Goal: a mean nearest-neighbour distance of 2.56 Å (tolerance 0.01 Å) among 8 crystals of space group P3m1 that contain selenium. Method: LDA in SIESTA, one candidate per run. The candidates and their known mean atomic mass are as follows.

| candidate | mean atomic mass (u) |
|---|---|
| NbW3SeS7 | 79.0 |
| Ti2TeSe2S | 68.9 |
| WMoTeSe3 | 107.4 |
| Mo2TeSe3 | 92.7 |
| Sn4Se5S3 | 80.5 |
| Cd4TeSe2S | 95.9 |
| Zn4TeSe2S | 72.4 |
| Hg4TeSe2S | 140.0 |

To choose among the candidates, I rely on earlier results for crystals of space group P3m1 that contain selenium, which show that those with a higher mean atomic mass mostly have a larger mean nearest-neighbour distance.

1. My first calculation was for Ti2TeSe2S. It gave 2.54 Å.
2. The result is below the target. Next came Zn4TeSe2S, with a higher mean atomic mass of 72.4 u, which gave 2.41 Å.
3. For Zn4TeSe2S the value moved the wrong way, so the mean atomic mass is only a rough guide. The search continued. To bring the value up, I picked WMoTeSe3, with a higher mean atomic mass (107.4 u), and got 2.57 Å.

With this result inside the tolerance, I have found the crystal, after three runs.